**How the share of S replaced by Se can be chosen to give Sb2As2Te3S3 (C2/m) a set lattice parameter c**

Using PBE+D3(BJ) in the unnamed code, we search for the share of S replaced by Se at which the lattice parameter c of Sb2As2Te3S3 (C2/m) equals 9.60 Å to within 0.01 Å. In answering this, we are restricted to the settings at which a run can be made, namely 0, 33.3, 66.7, 83.3 and 100 %.

Starting at 66.7 %, we obtain 9.74 Å.
That lies above the target. With only one run we do not yet know which way to move, so we add a run at 0 %, which yields 9.60 Å.
This meets the target of 9.60 Å within the tolerance, which brings the search to an end.